Screening sheets that contain carbon for a desired density of states near the Fermi level

This section searches 15 sheets that contain carbon for one whose density of states near the Fermi level equals 0.42 states/eV per atom, allowing a deviation of 0.01 states/eV per atom. Each candidate is calculated separately in VASP with rev-vdW-DF2. Values of the mean nearest-neighbour distance, obtained in earlier calculations, are available for all candidates and are given below.

| candidate | form | mean nearest-neighbour distance (Å) |
|---|---|---|
| SiPb3C2 | 2 layers | 2.2612 |
| Ti2Te2C | 3 layers | 2.3790 |
| B2TeC | turned 180°, B over B | 1.8009 |
| VInGeC | single layer | 2.3214 |
| Si4Ge2SnC3 | single layer | 2.0363 |
| SiSnPbC | single layer | 2.2074 |
| Ge2C3 | 2 layers | 1.8064 |
| LiC12 | single layer | 1.5020 |
| Si3SnPbC3 | single layer | 2.0620 |
| Ge2PbC3 | single layer | 1.9622 |
| Nb2CS2 | 3 layers | 2.3377 |
| FeC2S2N2 | single layer | 1.4244 |
| GePbTeC | single layer | 2.2800 |
| Si2SnC3 | 2 layers | 1.8370 |
| Si2Pb3C3 | single layer | 2.0482 |

The choice of candidates draws on earlier results for sheets that contain carbon, which indicate that a larger mean nearest-neighbour distance mostly goes together with a higher density of states near the Fermi level. As the first candidate, Ti2Te2C is calculated, yielding a density of states near the Fermi level of 0.81 states/eV per atom. Since the result exceeds the target, the next candidate is chosen with a smaller mean nearest-neighbour distance. This is LiC12, with a mean nearest-neighbour distance of 1.5020 Å, and its calculation yields 0.17 states/eV per atom. Linear estimation from the two latest results indicates a mean nearest-neighbour distance of about 1.8446 Å. Of those remaining, Si2SnC3 (1.8370 Å) is the nearest, and it gives 0.24 states/eV per atom. To raise the result, a candidate with a larger mean nearest-neighbour distance is selected, namely SiSnPbC (2.2074 Å). It yields 0.25 states/eV per atom. This value is too low, so a crystal with a larger mean nearest-neighbour distance is considered next: Nb2CS2, whose mean nearest-neighbour distance is 2.3377 Å. It gives 0.32 states/eV per atom. The guiding rule, applied to the results gathered so far, confines the mean nearest-neighbour distance of the wanted crystal to the range from 2.3377 Å to 2.3790 Å. No candidate that remains untried lies in that range, and the search accordingly concludes after five runs. Of the crystals examined, Nb2CS2 came closest, with 0.32 states/eV per atom.